For Pt3Se4S2 (C2/m), I searched for the biaxial strain in the (001) plane that sets its maximum zone-centre phonon frequency without LO shift to 320.3 cm⁻¹, within 0.8 cm⁻¹, using PBE+D3(BJ) in the unnamed code. Only the following settings could be computed: -2.4, -1.6, -0.8 and 0 %.

I started at 0 % and got 309.2 cm⁻¹. Because I had started at an extreme setting and fallen short, there was only one direction left to go. I moved to -0.8 % and obtained 313.8 cm⁻¹.

By a straight line through the last two points, the target should lie around -1.93 %. At -1.6 %, the nearest setting, the result is 319.8 cm⁻¹. That is close enough to the target of 320.3 cm⁻¹, so the search ends after three runs.